### Target maximum zone-centre phonon frequency without LO shift within crystals of space group I4/mmm

This entry searches 11 crystals of space group I4/mmm for a maximum zone-centre phonon frequency without LO shift of 407 cm⁻¹. A deviation of 20 cm⁻¹ is accepted. Each candidate is calculated in turn with PBE in the unnamed plane-wave code. The table below lists one value per candidate. That value is the volume per atom, taken from earlier calculations.

```
candidate   volume per atom (Å³)
In4Ni                     22.499
Cs2RbI3                   58.056
Na4LiF5                   12.220
Cs2RbBr3                  48.204
YSc4N5                    12.213
Cs2RbF3                   27.097
Co2NiSi6                  12.937
Cs2RbCl3                  42.217
Li2Nb2PbO7                12.197
LuNi2Ge2                  15.873
CsAgO                     28.477
```

Among crystals of space group I4/mmm, a larger volume per atom mostly goes with a lower maximum zone-centre phonon frequency without LO shift. This rule comes from earlier results. It is used to pick the next candidate.

1. Candidate one is Na4LiF5. The calculated value is 461 cm⁻¹.
2. The target is lower. Hence LuNi2Ge2 is tried, whose volume per atom is larger at 15.873 Å³. Its value is 260 cm⁻¹.
3. If the last two results are joined by a straight line, the target corresponds to a volume per atom of roughly 13.201 Å³. Among those not yet calculated, Co2NiSi6 (12.937 Å³) is nearest, and the result is 398 cm⁻¹.

This is the crystal sought. The search stops after three runs.